## Searching over the strain along [001] under uniaxial stress for a wanted transverse strain in WO3 (ReO3 type)

We look for the strain along [001] under uniaxial stress that brings the transverse strain of WO3 (ReO3 type) to -0.14 % (tolerance 0.01 %), calculating with MACE-MPA-0 in MACE. Only a fixed set of settings can be run here: -2, -1, +1 and +2 %.

The first run, at -2 %, gives 0.15 %. The value so far is too high. Since a crystal that is stretched in one direction usually shrinks across it, the next setting to try is -1 %. It gives 0.08 %. The last two runs, joined by a straight line, point to about +2.1 %. So the next run is at +2 %, the nearest setting available, and it gives -0.14 %. That matches -0.14 % within the tolerance, so no more runs are needed.